This search looks for a crystal with a minimum direct gap of 4.7 eV, within 0.2 eV, among 11 crystals of three elements. The minimum direct gap is calculated with PBE in GPAW 26.7.0, one candidate at a time. The table below gives the known formation energy of each candidate. The values are taken from earlier calculations.

```
candidate          formation energy (eV/atom)
LuAlSe3 (C2/m)                         −1.229
Mg4ZnO5 (I4/m)                         −2.408
Ba2CaCl6 (I4/mmm)                      −2.427
Rb2PdC2 (P-3m1)                        −0.022
MgSnO3 (I4/mcm)                        −1.729
YOF (R-3m)                             −3.887
Mg3Se2S (Imm2)                         −1.312
BiSeCl (Pnma)                          −0.696
GeSn5N8 (Pm)                            0.306
Si5Ge6Sn (P-4m2)                        0.061
AlBiSe3 (R3c)                          −0.510
```

For crystals of three elements, earlier results show a trend. Where the formation energy is higher, the minimum direct gap is mostly smaller. The choice of candidates follows this trend.

The search begins with Rb2PdC2, which gives a minimum direct gap of 1.5 eV.

This result is too low. The next candidate therefore has a lower formation energy. It is Ba2CaCl6, with a formation energy of −2.427 eV/atom. Its result is 4.7 eV.

With 4.7 eV, Ba2CaCl6 meets the target. In total, two runs were made.